A target effective hole mass among crystals that contain zinc

Among 15 crystals that contain zinc, we look for an effective hole mass of 1.604 mₑ, within 0.060 mₑ. Calculations with PBEsol in the unnamed code handle one candidate at a time.

Earlier calculations already give the minimum direct gap of each candidate. The table below lists them.

```
candidate,structure,minimum direct gap (eV)
Mg2Zn2CdS5,I-4m2,2.0
Mg6ZnO7,R-3m,3.5
ZnSi2SnO7,C2,3.2
MgZn4O5,I-4,1.1
Mg2ZnCd2Te5,R3m,1.0
MgZn4O5,R3m,0.9
Zn4TeSe3,R3m,0.5
Mg2Zn2SeS3,P3m1,1.8
ZnAl3GaCdO8,R3m,2.8
Zn4Te2SeS,P3m1,0.4
ZnSnO3,R32,1.3
Zn4TeSe3,P3m1,0.5
Mg3Zn2CdTe6,P31m,1.3
Zn3GaInO6,R3m,1.0
Zr2ZnPbS6,Pmm2,1.7
```

Past calculations on crystals that contain zinc point to a trend. A larger minimum direct gap mostly comes with a larger effective hole mass. This guides the choice of candidates. The first calculation is for ZnAl3GaCdO8. It yields 0.974 mₑ. The result is too low. The next pick is Mg6ZnO7, with a larger minimum direct gap of 3.5 eV. It returns 1.601 mₑ. It lies within the tolerance, so this is the crystal that was sought. The search took two runs.